Using PBE in VASP, we look for the strain along [001] under uniaxial stress at which AlGa2InP4 (Pm) reaches a uniaxial stress of 1.16 GPa, allowing a deviation of 0.20 GPa. Runs exist for -2, -1, +1 and +2 % and for no other settings, so the question has to be answered on this grid.

A first calculation at -2 % yields -2.33 GPa. Our current result is too low. We know from physics that more stretching needs more tensile stress. This points to -1 % as the next setting, and the calculation gives -1.16 GPa.

A straight line through the last two runs reaches the target at about +1.0 %. The nearest setting available is +1 %, which gives 1.16 GPa. This agrees with the target within the tolerance, which concludes the search.